We look among 11 crystals that contain aluminium for one with a longitudinal speed of sound of 6.76 km/s, within 0.20 km/s. The longitudinal speed of sound is calculated for one candidate at a time, with PET-OMat-S+D3(BJ) in UPET. We already know the mean atomic mass of all candidates. The table shows it.

```
candidate          mean atomic mass (u)
YAlInN3 (C2/m)                    45.45
Al3SbAsP (Cm)                     51.43
AlGa2P2N (Cm)                     40.40
ZnAlSbTe (R3m)                    85.43
ZnAlInSe4 (I-4)                   74.72
Al3In3As5P (P3m1)                 69.25
ZnAlCuSe3 (Cm)                    65.47
Al4P3N (Amm2)                     26.86
Al6GaP7 (I-4m2)                   32.03
AlGa3Cd2Se8 (C2)                  78.05
ScAlInN3 (Cm)                     38.13
```

In earlier results for crystals that contain aluminium, a lower longitudinal speed of sound mostly comes with a higher mean atomic mass. Candidates are chosen with this in mind.

The search begins with AlGa3Cd2Se8, which gives 3.58 km/s. Below the target, the search moves to a lower mean atomic mass and takes ScAlInN3 (38.13 u). This gives 7.03 km/s. A linear estimate from the last two results points to a mean atomic mass near 41.25 u. The closest remaining candidate is AlGa2P2N (40.40 u). Its result is 6.71 km/s. This crystal is the one sought, and the search stops.